Adjusting the biaxial strain in the (001) plane to give YSc4InN6 (Amm2) a chosen in-plane stress

Here I looked for the biaxial strain in the (001) plane that gives YSc4InN6 (Amm2) an in-plane stress of -2.793 GPa, allowing a deviation of 0.500 GPa. All runs used MACE-MPA-0 in MACE. One thing to be aware of is that the setting cannot be varied freely. Runs are possible at -2.4, -1.2, +1.2 and +2.4 % and at no other values.

At +2.4 %, the starting point, the result is 4.112 GPa. The current result is too high, and more stretching needs more tensile stress. Putting those two together, the next setting to try was +1.2 %. It gave 2.184 GPa.

From the last two runs, a linear estimate gives about -1.9 %. Taking the nearest available setting, -2.4 %, the result is -5.232 GPa. If the value changed linearly, the target would be reached near -1.2 %. So the next run is at -1.2 %, the nearest setting available, giving -2.475 GPa. This is close enough to the target of -2.793 GPa, and the search ends after four runs.